In this protocol the biaxial strain in the (100) plane is varied until the mean nearest-neighbour distance of SiGeO4 (P2_12_12), calculated with PBEsol in VASP, matches 1.825 Å within 0.001 Å. The setup permits computations at -1.2, 0, +1.2 and +2.4 %, and no further settings are included in the series.

At 0 %, the starting point of the search, the result is 1.807 Å. As the current result is too low and stretching a crystal usually moves its atoms apart, the search continues on the side this indicates, with +1.2 %. That run gives 1.816 Å.

A straight line through the last two runs reaches the target at about +2.4 %. The nearest available setting is +2.4 %, and there the calculation gives 1.825 Å. The target of 1.825 Å is thus met within the tolerance, which concludes the search.